### Screening crystals of space group P4/mmm for a target value of the mean nearest-neighbour distance

From 14 crystals of space group P4/mmm, a crystal is to be identified whose mean nearest-neighbour distance is 2.615 Å, within 0.040 Å. The mean nearest-neighbour distance is obtained one candidate at a time from r2SCAN calculations in the unnamed plane-wave code.

The following table gives the mean atomic mass of all candidates, as known beforehand.

```
candidate  mean atomic mass (u)
NiCu3                        62
AgPt5                       181
NbMoSi4                      50
Sc2CN                        29
Cs2PtCl4                     86
TiVC2                        31
Al5Co2Cu3                    44
AlNi2Cu                      52
TiNbAl5Mo                    46
TiCoF6                       28
Pt3Ru                       172
WTeO6                        51
Al2CuPt3                    117
CoPt                        127
```

Since earlier results for crystals of space group P4/mmm show that a higher mean atomic mass mostly accompanies a larger mean nearest-neighbour distance, this relation serves as a guide in choosing among the candidates.

The first candidate is AlNi2Cu, whose mean nearest-neighbour distance comes out as 2.478 Å. Since the value is too low, a candidate with a higher mean atomic mass is chosen, namely NiCu3 (62 u). The calculation gives 2.489 Å. The last two results, joined by a straight line, point to a mean atomic mass of about 177 u. The nearest candidate left is AgPt5 (181 u), which gives 2.780 Å. A straight line through the last two results puts the target at a mean atomic mass of about 114 u. Of the crystals left, Al2CuPt3 comes nearest, with 117 u. It gives 2.612 Å. The result matches the target of 2.615 Å within the tolerance, so this crystal is the one looked for, found after four runs.